Which of 14 crystals that contain aluminium has a density of 4.826 g/cm³, within 0.200 g/cm³? The density is calculated with LDA in CP2K, one candidate at a time. The candidates and their known mean atomic mass are as follows.

```
candidate           mean atomic mass (u)
MgAl2H8 (P-3m1)                     7.85
AlB5N6 (Amm2)                      13.76
GaAlN2 (P3m1)                      31.18
ScAlGaInN4 (Cm)                    39.06
ScAlB2N4 (Pm)                      18.70
Al5GaAsP5 (Pmm2)                   36.20
AlGa2InSb3As (Cm)                  90.18
AlIn3O6 (R3)                       46.74
ScAl2N3 (P3m1)                     23.49
Al2GaBSb4 (Pmm2)                   77.69
Al3SbN2 (Imm2)                     38.45
YAl4N5 (I4/m)                      26.69
AlBiSb2Te6 (R3m)                  124.51
Al2Ga4SbAs2P3 (Cm)                 58.12
```

For crystals that contain aluminium, earlier results link a higher mean atomic mass to a higher density in most cases. The choice follows this rule.

1. For ScAlGaInN4, the first candidate, the density is 6.382 g/cm³.
2. Too high. Next is a crystal with a lower mean atomic mass: MgAl2H8, at 7.85 u. It gives 1.136 g/cm³.
3. The last two results, joined by a straight line, suggest a mean atomic mass of about 29.80 u. The nearest candidate still available is GaAlN2 at 31.18 u. It gives 4.838 g/cm³.

This is within the tolerance, and the search stops at this crystal after three runs.